Calculations with MACE 0.3.16, using MACE-MPA-0, are performed candidate by candidate in order to find which of 9 crystals of space group Fddd has a mean nearest-neighbour distance of 2.905 Å, within 0.020 Å. The mean atomic mass is already known for every candidate and is listed in the following table.

```
candidate  mean atomic mass (u)
VSi2                      35.70
SiO2                      20.03
WSi2                      80.00
NbSi2                     49.69
TaSi2                     79.04
TiGe2                     64.38
K2Pd3Te4                 100.87
LiAuO                     73.30
HfSi2                     78.22
```

For crystals of space group Fddd, previous results indicate that the mean nearest-neighbour distance tends to be larger when the mean atomic mass is higher. This tendency informs which candidate is tried. For TiGe2, the first crystal calculated, the mean nearest-neighbour distance is 2.648 Å. Being too low, the result points towards a higher mean atomic mass. The choice falls on TaSi2 (79.04 u), which gives 2.585 Å. The result for TaSi2 has moved away from the target, contrary to the rule of thumb, so the mean atomic mass is evidently not all that matters. The search continues nonetheless. To raise the result, a candidate with a higher mean atomic mass is needed, and K2Pd3Te4 (100.87 u) is calculated next, giving 2.905 Å. As the value lies within the tolerance of the target, this crystal is the one sought, found after three runs.